The pressure at which NiCuTeSe (R3m) reaches a target volume per atom

At which pressure does the volume per atom of NiCuTeSe (R3m) come to 15.94 Å³, within 0.07 Å³? We determine this with AM05 in Quantum ESPRESSO. Calculations are possible at 0, 4, 8 and 12 GPa and at no intermediate or further settings.

Our first run uses 4 GPa and returns 16.45 Å³. The current result is too high. It is known that pressure lowers the volume per atom. The search accordingly steps to 12 GPa, where the value becomes 15.56 Å³.

Drawing a straight line through the last two results, we expect the target at about 8.6 GPa. The nearest setting, 8 GPa, yields 15.96 Å³. This is close enough to the target of 15.94 Å³, which ends the search after three runs.